**Finding a crystal with a set minimum direct gap among crystals that contain magnesium**

The task is to pick out, from 15 crystals that contain magnesium, a crystal whose minimum direct gap is 2.175 eV within 0.200 eV. Candidates are run one after another with r2SCAN in the unnamed plane-wave code. Before these runs the structures were relaxed with a different method, PBEsol. Candidates with their known mean atomic mass:

```
candidate           mean atomic mass (u)
MgHfTiO5 (Amm2)                    41.33
MgZn4O5 (I-4)                      36.58
MgZnO2 (C2/m)                      30.42
MgIn2SnO6 (P-6m2)                  46.86
MgSiN2 (I-42d)                     20.10
MgTaNbO6 (P-42_1m)                 43.79
MgIn2O4 (spinel)                   45.42
Mg4Si2GeSnN8 (P1)                  28.55
Mg3ZnO4 (P4/mmm)                   25.29
MgZn2CdS4 (P3m1)                   49.46
MgCdSeS (P3m1)                     61.94
MgCu2SnSe4 (I-42m)                 73.25
MgSiN2 (Pna2_1)                    20.10
MgGaInO4 (R3m)                     38.98
MgSiN2 (R-3m)                      20.10
```

In earlier results for crystals that contain magnesium, a smaller minimum direct gap was mostly found together with a higher mean atomic mass. This steers the choice.

First candidate: MgTaNbO6, minimum direct gap 2.883 eV. Result above target. Next candidate MgZn2CdS4, whose mean atomic mass of 49.46 u is higher. It gives 2.255 eV. This is the crystal sought (target 2.175 eV). Search stopped after two runs.